Which of the crystals of three elements reaches the wanted maximum zone-centre phonon frequency without LO shift?

We search 15 crystals of three elements for one with a maximum zone-centre phonon frequency without LO shift of 152 cm⁻¹, within 30 cm⁻¹, and calculate the maximum zone-centre phonon frequency without LO shift with PET-OMat-S+D3(BJ) in UPET for one candidate at a time. Below, we list the mean atomic mass of each candidate, available before the search.

| candidate | structure | mean atomic mass (u) |
|---|---|---|
| Ga8Se5S3 | P3m1 | 66 |
| Al2SeS | Cm | 41 |
| In3BiS6 | P2_1/m | 75 |
| LaPS4 | I-4 | 50 |
| MgGa2Se4 | R-3m | 69 |
| Zr3Si3N8 | Imm2 | 34 |
| TiSi5N8 | I-4 | 21 |
| AlB5P6 | Amm2 | 22 |
| Sn3SeS5 | R3 | 66 |
| Hf3SeS5 | R3 | 86 |
| Cd2Sb2Te5 | P-3m1 | 123 |
| Cd3PbSe4 | Cm | 108 |
| Mg2BrCl3 | P3m1 | 39 |
| Bi3Te2Se | P3m1 | 160 |
| LiInCl4 | R-3m | 44 |

The choice follows a trend from earlier results for crystals of three elements: where the mean atomic mass is higher, the maximum zone-centre phonon frequency without LO shift is mostly lower.

The search begins with Sn3SeS5. Its maximum zone-centre phonon frequency without LO shift is 326 cm⁻¹. The result is too high, so we move to a crystal with a higher mean atomic mass: Hf3SeS5, with 86 u. It gives 323 cm⁻¹. We are above the target and move to a higher mean atomic mass: Cd3PbSe4, at 108 u, yields 194 cm⁻¹. By linear estimate from the last two results, the target lies near a mean atomic mass of 115 u. The closest remaining candidate, Cd2Sb2Te5 at 123 u, gives 163 cm⁻¹. The result identifies this crystal as the one sought, which completes the search.